Crystals of space group C2/c: search for a given maximum zone-centre phonon frequency without LO shift

Among 15 crystals of space group C2/c, we looked for a maximum zone-centre phonon frequency without LO shift of 730.5 cm⁻¹ to within 30.0 cm⁻¹, calculating one candidate at a time with SevenNet-0 in SevenNet.

From earlier calculations we had the following values of mean nearest-neighbour distance for the candidates.

<table>
<tr><th>candidate</th><th>mean nearest-neighbour distance (Å)</th></tr>
<tr><td>InAuO3</td><td>2.066</td></tr>
<tr><td>Li6Hf2Se7</td><td>2.599</td></tr>
<tr><td>SrZnSi2O6</td><td>1.763</td></tr>
<tr><td>LaNbSe4</td><td>2.580</td></tr>
<tr><td>CsLuC2O6</td><td>1.561</td></tr>
<tr><td>Ca2TeO5</td><td>2.046</td></tr>
<tr><td>Sr2TeO5</td><td>2.086</td></tr>
<tr><td>Sn2TeO5</td><td>2.036</td></tr>
<tr><td>Ba2TeO5</td><td>2.128</td></tr>
<tr><td>CeSnO4</td><td>2.108</td></tr>
<tr><td>MgTiO3</td><td>1.874</td></tr>
<tr><td>YMn2O4</td><td>2.048</td></tr>
<tr><td>CdSi2SnO6</td><td>1.768</td></tr>
<tr><td>LiAuS2</td><td>2.403</td></tr>
<tr><td>Li2PbO2</td><td>1.928</td></tr>
</table>

Earlier results had shown that, for crystals of space group C2/c, the mean nearest-neighbour distance and maximum zone-centre phonon frequency without LO shift mostly move in opposite directions, a larger mean nearest-neighbour distance going with a lower maximum zone-centre phonon frequency without LO shift. This informed the choice.

We started with Ca2TeO5, which gave 686.1 cm⁻¹. The result fell short of the target, so we went to Sn2TeO5, whose mean nearest-neighbour distance of 2.036 Å is smaller. It gave 592.4 cm⁻¹. For Sn2TeO5, the value moved away from the target, which showed that the mean nearest-neighbour distance was not the only factor. We carried on with the search. Since the result was too low, we chose Li2PbO2, with a smaller mean nearest-neighbour distance (1.928 Å). Its result was 710.6 cm⁻¹. This crystal met 730.5 cm⁻¹, which ended the search after three runs.